The question is which pressure gives Co (hcp) a minimum optical phonon frequency of 169.5 cm⁻¹, within 1.0 cm⁻¹. It is answered by calculations with PBEsol, carried out in the unnamed code. Calculations are available only at the following settings: 0, 5, 10, 15 and 20 GPa.

The search begins at 0 GPa, which gives 163.9 cm⁻¹. The first run was made at a setting at one end of the range, and its value was too low, so only settings on one side remain. The next run therefore uses 5 GPa, which gives 169.5 cm⁻¹. The result agrees with the target of 169.5 cm⁻¹ within the tolerance, so the search stops here.